# Tuning the transverse strain of TiCo6SiGe5 (P-6m2) by strain along [0001] under uniaxial stress

To determine the strain along [0001] under uniaxial stress that gives TiCo6SiGe5 (P-6m2) a transverse strain of -0.273 % (within 0.060 %), I performed calculations with PBE in VASP 6.6.1. The available data are limited to the settings -2, -1, +1 and +2 %.

The run at -1 %, with which I began, gives 0.320 %.

It is known that a crystal that is stretched in one direction usually shrinks across it. With the current value too high, this points me towards +1 %, where the result is -0.283 %.

With this result inside the tolerance, no further runs are needed. The search took two runs.